# Search among crystals that contain gallium for a target maximum zone-centre phonon frequency without LO shift

Aim: among 13 crystals that contain gallium, find one with a maximum zone-centre phonon frequency without LO shift of 1313 cm⁻¹ (tolerance 6 cm⁻¹). Each candidate is calculated in turn with GFN1-xTB, using tblite 0.8.0.

The table gives the mean atomic mass of every candidate, already known before the search.

| candidate | structure | mean atomic mass (u) |
|---|---|---|
| Al3GaInP5 | Imm2 | 42.04 |
| Ga3SbAs2P2 | Cm | 67.84 |
| Ga2InAs3 | Imm2 | 79.84 |
| Ga4SbAs2P | I-42m | 72.68 |
| AlGa3SbP3 | R3m | 56.35 |
| Ga5In2As7 | R3m | 78.76 |
| Ga7As2P5 | R3m | 56.63 |
| Al3GaIn3P7 | R3m | 50.85 |
| GaB5P2N4 | Amm2 | 20.15 |
| Ga6SbAs2P3 | P3m1 | 65.24 |
| AlGa3As3P | Pm | 61.49 |
| AlGa5As6 | Pm | 68.76 |
| Al4GaAs5 | R3m | 55.23 |

Earlier results for crystals that contain gallium show that those with a higher mean atomic mass mostly have a lower maximum zone-centre phonon frequency without LO shift. Used this to choose the next candidate.

Started with AlGa5As6. Its maximum zone-centre phonon frequency without LO shift comes out at 322 cm⁻¹.

Too low, so next a crystal with a lower mean atomic mass: Al3GaInP5 (mean atomic mass 42.04 u), which gives 400 cm⁻¹.

Going to a lower mean atomic mass because the value is too low: GaB5P2N4, mean atomic mass 20.15 u, result 1312 cm⁻¹.

This is the crystal sought (target 1313 cm⁻¹). Search stopped after three runs.